### Search over biaxial strain in the (0001) plane for a chosen minimum direct gap in AlBN2 (P3m1)

Search over the biaxial strain in the (0001) plane for AlBN2 (P3m1), target minimum direct gap 6.473 eV, tolerance 0.030 eV. Method HSE06@PBE, program GPAW. Structures: relaxed with PBEsol before these calculations. Available settings for the runs: -2, -1, 0, +1 and +2 %. No other values can be run.

At -2 % the first run gives 6.660 eV. The starting setting was the end of the available range, and its value was too high. The search can move in one direction only. Next: -1 %, giving 6.631 eV. Still short of the target. Next run further on, at 0 %: 6.534 eV. From a linear estimate through the last two points, the target lies at about +0.6 %. The nearest setting available is +1 %, which gives 6.384 eV. Between 0 % and +1 % there is no further setting, and the target 6.473 eV lies between their results without either being within tolerance. Nearest result: 6.534 eV, from 0 %. Estimated crossing by straight line: about +0.4 %.